Reaching a chosen volume per atom in CdI2 (CdI2 type) by adjusting biaxial strain in the plane normal to [001]

Our aim is to tune the biaxial strain in the plane normal to [001] until the volume per atom of CdI2 (CdI2 type) equals 32.7 Å³ within 0.1 Å³, with every step computed using PBEsol in the unnamed code. In answering it, we can draw only on calculations at -2, -1.5, -1, 0, +1, +1.5, +2, +2.5 and +3 %, the settings at which runs are possible.

The first run, at +1 %, gives 33.0 Å³. The result up to this point is too high. It is known that stretching a crystal usually gives it more volume, so the setting has to be shifted accordingly, and with -2 % the calculation gives 31.8 Å³.

Drawing a straight line through the two latest results, we expect the target near +0.25 %. We therefore run at 0 %, the closest setting available, and obtain 32.6 Å³. That is within the tolerance around the target of 32.7 Å³, which brings the search to an end.